# Finding the share of S replaced by O that gives CaS (rock salt) a chosen density

The aim is to find the share of S replaced by O at which CaS (rock salt) has a density of 3.117 g/cm³, within 0.040 g/cm³. The runs were made with PBEsol in Quantum ESPRESSO. Calculations can be run only at the settings 0, 25, 50, 75 and 100 %, so the answer has to be taken from among these values.

The result of the first run, at 25 %, is 2.761 g/cm³.
The value is below the target, and a single run does not show which way to go. A second run at 75 % gives 3.095 g/cm³.
Since this falls within the tolerance, the search is complete after two runs.